For Ca3SbN (Pm-3m), the pressure is sought at which the lattice thermal conductivity at 300 K amounts to 7.07 W/(m K), with a tolerance of 0.09 W/(m K). Calculations with PBEsol in Quantum ESPRESSO serve to find it. The settings open to calculation are restricted to 0, 1.5, 3 and 4.5 GPa.

The search is begun at 0 GPa, where 6.35 W/(m K) is obtained. The first run was made at the outermost setting available, and the value it gave lies below the target. Only settings on one side therefore remain, and the next run is made at 1.5 GPa, which gives 7.07 W/(m K). Since this falls within the tolerance, the search is complete, two runs having been made.